Screening oxygen vacancies for a target defect formation energy

The aim is to find, among 12 oxygen vacancies, one with a defect formation energy of 7.23 eV, within 0.20 eV. We calculate the defect formation energy for one candidate at a time with rev-vdW-DF2 in VASP 6.6.1.

From earlier calculations, the candidates have the following values of maximum shift of a host atom:

<table>
<tr><th>candidate</th><th>crystal structure</th><th>defect</th><th>max. shift of a host atom (Å)</th></tr>
<tr><td>MgSnO2</td><td>Pm</td><td>O vacancy (site 4 of 6), cell of 23 atoms</td><td>0.3</td></tr>
<tr><td>CdH2O2</td><td>P-3m1</td><td>O vacancy, cell of 29 atoms</td><td>1.2</td></tr>
<tr><td>AlCoBi2O6</td><td>Pmm2</td><td>O vacancy (next to 2 Al), cell of 29 atoms</td><td>1.0</td></tr>
<tr><td>NiH2O2</td><td>P-3m1</td><td>O vacancy, +0.75% biaxial strain in the (0001) plane, cell of 44 atoms</td><td>1.1</td></tr>
<tr><td>NiPO3</td><td>C2/m</td><td>O vacancy (site 2 of 2), cell of 29 atoms</td><td>1.3</td></tr>
<tr><td>AlHO2</td><td>Cmc2_1</td><td>O vacancy (4-fold site), cell of 31 atoms</td><td>0.1</td></tr>
<tr><td>PbO</td><td>P4/nmm</td><td>O vacancy, cell of 31 atoms</td><td>0.1</td></tr>
<tr><td>GeSnO2</td><td>P4/nmm</td><td>O vacancy (next to 4 Sn), cell of 31 atoms</td><td>0.1</td></tr>
<tr><td>Al2CdSnO6</td><td>P-3m1</td><td>O vacancy (next to 3 Al), cell of 29 atoms</td><td>0.4</td></tr>
<tr><td>CdSn5O6</td><td>P4mm</td><td>O vacancy (site 1 of 3), cell of 23 atoms</td><td>0.2</td></tr>
<tr><td>MgO</td><td>rock salt</td><td>O vacancy, cell of 31 atoms</td><td>0.0</td></tr>
<tr><td>AgNO2</td><td>Imm2</td><td>O vacancy, cell of 31 atoms</td><td>0.7</td></tr>
</table>

Earlier results for oxygen vacancies show that those with a larger maximum shift of a host atom mostly have a lower defect formation energy. This helps decide which candidate to try next.

1. First up is the O vacancy in NiPO3. Its defect formation energy comes out at 2.11 eV.
2. Too low. We move to a smaller maximum shift of a host atom and try the O vacancy in MgO (0.0 Å), which gives 7.25 eV.

That matches the target of 7.23 eV, so the search ends here.